## Searching crystals that contain arsenic for a target shear modulus

Which of 13 crystals that contain arsenic has a shear modulus of 57.30 GPa, within 2.00 GPa? The shear modulus is calculated with PET-MAD-S 1.6 in UPET 0.3.1, one candidate at a time.

The table lists the volume per atom for each candidate, taken from earlier calculations.

| candidate | structure | volume per atom (Å³) |
|---|---|---|
| Ga8Sb3As2P3 | P3m1 | 24.0 |
| In3AsP2 | I4/mmm | 21.5 |
| Al6GaSbAs6 | Cm | 23.8 |
| Ga3AsPN | Imm2 | 17.7 |
| AlGa7Sb4As4 | Pm | 25.8 |
| ScIrAs | P-62m | 16.4 |
| Ga2InB2As5 | I-4m2 | 19.8 |
| TaCu3As2I2 | Cmm2 | 25.4 |
| Cd3SbAs | Cmme | 27.9 |
| Ga2In2SbAsP2 | P3m1 | 25.7 |
| AlGa2InSb2As2 | Pm | 27.2 |
| GaIn2As3 | I-4m2 | 26.5 |
| Al4SbAs2P | Pmm2 | 23.8 |

Earlier results for crystals that contain arsenic show that those with a larger volume per atom mostly have a lower shear modulus, and this guides the choice. First up is GaIn2As3, with a result of 30.05 GPa. That lies below the target. Choosing a smaller volume per atom leads to Ga2InB2As5, at 19.8 Å³, which gives 52.81 GPa. A straight line through the last two results puts the target at a volume per atom of about 18.5 Å³. Of those left, Ga3AsPN comes nearest (17.7 Å³), and it gives 57.80 GPa. This crystal meets the target within the tolerance, which ends the search.